Our question: at what biaxial strain in the (0001) plane does the band gap of Al2GaInP4 (R3m) reach 1.19 eV, within 0.02 eV? We answer it with PBE calculations in VASP 6.6.1. Runs are possible at -3, -2, -1 and 0 %, and at no other setting.

We start at 0 %. The result is 1.24 eV.

The first run sat at the edge of the available settings. Its result was too high, so every remaining candidate lies on one side. We try -2 % and get 1.05 eV.

The runs at -2 % and 0 % sit on either side of the target. A setting between them is next: -1 %. It gives 1.20 eV.

Target met. At -1 % the result is 1.20 eV. The search took three runs in all.

If we interpolate between runs, the exact value of 1.19 eV falls at about -1.07 %.